What pressure brings the bulk modulus of SiC (zinc blende) to 242 GPa, within 2 GPa? This was settled by calculations with PBE, using VASP. Calculations are restricted to the settings 0, 2, 4 and 8 GPa, and no others can be run.

At 0 GPa, the first run gave 212 GPa.

Since the first run already used an extreme setting and its value came out too low, the search could only continue in one direction. The next run was made at 2 GPa, which gave 220 GPa.

The last two runs, joined by a straight line, reach the target at about 7.5 GPa. The run at 8 GPa, the nearest available setting, gave 243 GPa.

With this result the target of 242 GPa is reached within the tolerance, and the search was ended after three runs.